# Selecting from films that contain tellurium by ionisation energy

Among 15 films that contain tellurium, the aim is an ionisation energy of 5.251 eV within 0.050 eV. Candidates are calculated one after another with LDA in GPAW 26.7.0.

Earlier calculations give the following values of band gap for the candidates.

```
candidate,crystal structure,film,band gap (eV)
Zn2TeSe(11-20),P3m1,4.1 Å,2.68
SnPbTe2(11-20),R-3m,4.5 Å,0.73
Bi3SbTe5Se(010),Cm,4.3 Å,0.98
GeSnTe2(010),Cm,4.3 Å,0.42
ZnHg4Te5(100),Imm2,9.0 Å,0.79
Cd3Te2Se(11-20),P3m1,8.9 Å,1.29
AgInTe2(110),I-42d,9.0 Å,1.01
CdHgTeSe(11-20),P3m1,6.6 Å,1.25
BaCuTeF(100),P4/nmm,6.5 Å,0.76
Bi2TeO2(100),I4/mmm,7.9 Å,0.51
Sb4Te3Se3(010),Cm,6.2 Å,0.28
ZnHg2Te2S(010),–,"13 Å, S at the surface",0.24
Pb3TeSeS(11-20),P3m1,8.6 Å,0.93
Bi3SbTe4S2(010),Cm,8.5 Å,0.37
Cd2TeS(11-20),P3m1,6.5 Å,1.68
```

In earlier results for films that contain tellurium, those with a larger band gap were mostly the ones with a higher ionisation energy. This is used to pick the next candidate.

1. The first candidate is ZnHg4Te5(100), with an ionisation energy of 5.072 eV.
2. For Pb3TeSeS(11-20), chosen for its larger band gap of 0.93 eV after a result that was too low, the calculation gives 4.894 eV.
3. The result for Pb3TeSeS(11-20) moved away from the target, against the rule of thumb, so the band gap is not all that counts. The search continues. For CdHgTeSe(11-20), chosen for its larger band gap of 1.25 eV after a result that was too low, the calculation gives 5.670 eV.
4. The last two results, joined by a straight line, point to a band gap of about 1.08 eV. Taking AgInTe2(110) (1.01 eV), the closest remaining, gives 5.276 eV.

With this crystal found, the search is complete after four runs.